**Search over the biaxial strain in the (0001) plane for a specified minimum direct gap in SnSe2 (CdI2 type)**

Target: a minimum direct gap of 1.11 eV for SnSe2 (CdI2 type), within 0.02 eV. The setting varied is biaxial strain in the (0001) plane, and each run is carried out with PBE+D3(BJ) in VASP. The workflow supports runs at the following settings only: -2, -1, 0, +1 and +2 %.

We start at 0 %, which gives 0.81 eV. Too low. A single run cannot indicate the direction of change, so we try -1 % next, which gives 1.05 eV. Still short of the target, although the direction was correct. A run further on, at -2 %, returns 1.10 eV. This lies within the tolerance, so the search ends.

The table below lists every run described above, in the order in which it was carried out.

| strain (%) | minimum direct gap (eV) |
|---|---|
| 0 | 0.81 |
| -1 | 1.05 |
| -2 | 1.10 |